Among 12 crystals of space group Fm-3m, one with a formation energy of −1.5519 eV/atom is sought. The tolerance is 0.0900 eV/atom. Calculations use r2SCAN in GPAW 26.7.0 and cover one candidate per run. The following table gives the volume per atom of the candidates. These values come from earlier calculations.

```
candidate   volume per atom (Å³)
Rb2TiCl6                    27.5
Ba2ZnWO6                    13.5
TiVF6                       14.9
Ba3WS6                      29.3
Cs3SbBr6                    46.8
Ba2SnPbO6                   14.9
Ba2YNbO6                    15.1
Cs2InAgF6                   18.6
Cs2TeI6                     46.8
Al7Ga                       16.1
Cs2InAgCl6                  29.1
CsLaTa2O6                   13.6
```

The choice of candidates relies on earlier results for crystals of space group Fm-3m. There, the formation energy mostly rises with the volume per atom. Those with a larger volume per atom mostly have a higher formation energy. The first candidate is CsLaTa2O6. Its formation energy comes out as −2.8542 eV/atom. Too low. The next pick is Ba3WS6, whose volume per atom is larger, at 29.3 Å³. It gives −1.4872 eV/atom. This crystal matches the target of −1.5519 eV/atom. The search is complete after two runs.